Which thickness of a film with (110) faces gives CuBSe2 (I-42d) a mean nearest-neighbour distance of 2.083 Å, within 0.003 Å? Runs with PET-MAD-S 1.6 in UPET settle it. Runs can be done only at 3.7, 5.6, 7.4 and 9.3 Å.

A first calculation at 3.7 Å yields 2.056 Å.

With the starting setting at one end of the range giving too low a value, all remaining candidates lie on one side. Running 5.6 Å gives 2.082 Å.

The result is close enough to 2.083 Å, and the search ends here.